We are given 9 crystals that contain oxygen and need one with an effective hole mass of 2.07 mₑ, to within 0.05 mₑ. Candidates are calculated one by one using mTASK in VASP. These values were computed on structures relaxed beforehand with r2SCAN. From earlier calculations we already have the minimum direct gap for every candidate:

```
candidate,minimum direct gap (eV)
Li2TaBiO6 (R3),2.627
VGa3O7 (R3m),4.292
NaTaO2 (P6_3/mmc),2.382
ZrSi2GeO8 (Pm),2.877
LiTaO2 (P6_3/mmc),2.370
Al2CO (I-42d),3.425
HfSi2GeO8 (Pm),3.522
Si2GeSnO8 (Pm),4.178
TiSi2GeO8 (Pm),2.431
```

For crystals that contain oxygen, a larger minimum direct gap mostly goes with a larger effective hole mass, as earlier results show. We use this to choose.

We begin with HfSi2GeO8 and obtain 1.58 mₑ. Too low, then. Next is Si2GeSnO8, whose minimum direct gap of 4.178 eV is larger, and it yields 1.38 mₑ. The value for Si2GeSnO8 went the wrong way, which shows that minimum direct gap alone does not decide the outcome. We go on. To bring the value up, the next candidate has a larger minimum direct gap: VGa3O7 (4.292 eV). It returns 2.04 mₑ. That result matches the target of 2.07 mₑ, and the search stops after three runs.